To find a minimum direct gap of 2.981 eV, within 0.090 eV, among 10 crystals of space group C2/m, I ran PBE calculations in SIESTA for one candidate after another. The mean nearest-neighbour distance of each candidate is known from earlier calculations and is listed below.

```
candidate   mean nearest-neighbour distance (Å)
Li5SbO5                                   2.006
CdBiS2Br                                  2.680
K2MgHfO4                                  2.273
LiAg3Br4                                  2.860
ScAlN2                                    2.113
Sc2Ga2SiO8                                1.869
Al2O3                                     1.806
Ba2LaTaO6                                 2.199
ScBiN2                                    2.296
Hf2GeSnO8                                 2.063
```

Among crystals of space group C2/m, a larger mean nearest-neighbour distance has generally gone together with a smaller minimum direct gap in earlier results. The selection here is guided accordingly.

The calculation for CdBiS2Br, the first candidate, gives 1.715 eV. Too low, so ScBiN2 was next, as its mean nearest-neighbour distance of 2.296 Å is smaller. The result was 0.865 eV. The rule of thumb failed for ScBiN2, whose result lies further from the target. Clearly the mean nearest-neighbour distance is not the only influence. Since the result is below the target, I chose a crystal with a smaller mean nearest-neighbour distance, namely Al2O3 (1.806 Å), which gave 4.656 eV. A linear estimate from the last two results points to a mean nearest-neighbour distance near 2.022 Å. The closest remaining candidate is Li5SbO5, at 2.006 Å, which gives 2.706 eV. Since the result is below the target, I chose a crystal with a smaller mean nearest-neighbour distance, namely Sc2Ga2SiO8 (1.869 Å), which gave 2.991 eV. This crystal is accordingly the one that was being looked for, and no further candidates need to be examined.